Calculations with r2SCAN in the unnamed code locate the strain along [001] under uniaxial stress at which the minimum direct gap of MgGeP2 (I-42d) comes to 1.85 eV, accepting a deviation of 0.01 eV. We compute this quantity only at 0, +0.8, +1.6 and +2.4 %.

At 0 %, the calculation yields 1.73 eV. The search starts at one end of the range, where the value turns out too low. The remaining settings all lie on one side, and the run with +0.8 % returns 1.79 eV. A straight line through the last two runs reaches the target at about +1.60 %. The nearest available setting, +1.6 %, gives 1.85 eV. With this value inside the tolerance around the target of 1.85 eV, the search concludes.